# GaAgO2 (R-3m): adjusting share of Ga replaced by Al to reach a chosen mean nearest-neighbour distance

We look for the share of Ga replaced by Al that gives GaAgO2 (R-3m) a mean nearest-neighbour distance of 1.978 Å, to within 0.002 Å, using WC in SIESTA 5.4.2. The only settings we can calculate are 0, 25, 50, 75 and 100 %.

First run at 50 %: 1.982 Å. Above target, direction unknown. Second run at 100 %: 1.971 Å. The linear estimate from the last two runs points to 68 %. We run at 75 %, the closest setting we have, and get 1.977 Å. The run at 75 % gives 1.977 Å, which meets the target of 1.978 Å. The search takes three runs.